Screening crystals of space group I4/mmm for a target density

Sought here is a crystal among 10 crystals of space group I4/mmm with a density of 11.18 g/cm³, within 0.20 g/cm³. Values come from PBEsol in VASP, one candidate at a time. Listed below: the known mean atomic mass of all candidates.

\begin{tabular}{lr}
\hline
candidate & mean atomic mass (u) \\
\hline
Mn3Al & 47.9 \\
InCd2AsO2 & 74.4 \\
V2O5 & 26.0 \\
Ge2BC2 & 36.0 \\
SrCu2As2 & 72.9 \\
CeNi2B2C & 48.5 \\
Ba2GeO4 & 58.8 \\
InCd2 & 113.2 \\
K5Sr2Bi3 & 99.8 \\
MgHg2 & 141.8 \\
\hline
\end{tabular}

Among crystals of space group I4/mmm, earlier results show that a higher mean atomic mass mostly goes with a higher density, and the choice follows this.

For InCd2, the first candidate, the density is 8.18 g/cm³. That is too low, so a crystal with a higher mean atomic mass is next: MgHg2, whose mean atomic mass is 141.8 u. It gives 11.13 g/cm³. That matches the target of 11.18 g/cm³, so this is the crystal the search was looking for. Total: two runs.